This section reports on a search among 9 crystals that contain silver for one with an elastic constant C33 of 221 GPa, with a tolerance of 8 GPa. Each candidate is calculated in turn with PBEsol in VASP 6.6.1. The formation energy of each candidate is known from earlier calculations and is listed below.

| candidate | structure | formation energy (eV/atom) |
|---|---|---|
| LuZnAgP2 | P3m1 | -0.67 |
| Al3CuAg | P3m1 | -0.07 |
| K5AgTe3 | P-62m | -0.76 |
| LiAgSe | P4/mmm | -0.39 |
| AgTcO4 | I4_1/a | -1.16 |
| Ag2ICl | P3m1 | -0.36 |
| KMnAgS2 | I-4m2 | -0.61 |
| Co2AgMo | P4/mmm | 0.41 |
| CuAgIrRu | P4mm | 0.15 |

Earlier results for crystals that contain silver show that those with a higher formation energy mostly have a higher elastic constant C33, and this guides the choice of candidates.

1. The search started from Co2AgMo, for which the calculated elastic constant C33 is 295 GPa.
2. The result lies above the target. Accordingly, CuAgIrRu was selected, whose formation energy of 0.15 eV/atom is lower. Its calculation yielded 254 GPa.
3. The last two results, taken on a straight line, point to a formation energy of approximately -0.06 eV/atom. This is best matched among the remaining crystals by Al3CuAg, with -0.07 eV/atom. The result was 178 GPa.

The search is complete, and it has not produced a match. Taking the results to date and the guiding rule into account, the formation energy of the wanted crystal should be between -0.07 eV/atom and 0.15 eV/atom. The untried candidates do not include any with a value in that interval. The closest result obtained was 254 GPa, for CuAgIrRu.